Screening carbon-doped crystals for a target change in volume per atom

We search 10 carbon-doped crystals for a change in volume per atom of -3.90 %, within 0.20 %. One candidate is calculated at a time, with PET-OMat-S+D3(BJ) in UPET.

Earlier calculations give the distance to the site's neighbours of every candidate. The values are listed below.

| candidate | crystal structure | defect | mean distance to neighbours (Å) |
|---|---|---|---|
| YSc3InN5 | I4mm | C-doped, cell of 50 atoms | 2.346 |
| Ga3As2P | P3m1 | C-doped, cell of 24 atoms | 2.058 |
| Si2GeN4 | R3m | C-doped, cell of 28 atoms | 1.911 |
| GaAl3N4 | P-43m | C-doped, cell of 32 atoms | 1.930 |
| SiGe5N8 | Pm | C-doped, cell of 28 atoms | 1.888 |
| Ga2AsP | Pmn2_1 | C-doped, cell of 32 atoms | 2.023 |
| AlN | zinc blende | C-doped, cell of 54 atoms | 1.905 |
| Si3Ge3N8 | Cc | C-doped, cell of 28 atoms | 1.851 |
| GaAs | zinc blende | C-doped, cell of 32 atoms | 2.027 |
| Si5GeN8 | R-3m | C-doped, cell of 28 atoms | 1.914 |

The search relies on a rule for carbon-doped crystals. From earlier results, those with a larger distance to the site's neighbours mostly show a smaller change in volume per atom. The first candidate is C-doped Si5GeN8. Its change in volume per atom comes out as 1.08 %. The result is above the target. Next is C-doped Ga3As2P, whose distance to the site's neighbours is larger, at 2.058 Å. It gives -4.01 %. This crystal meets the target of -3.90 %. The search ends here.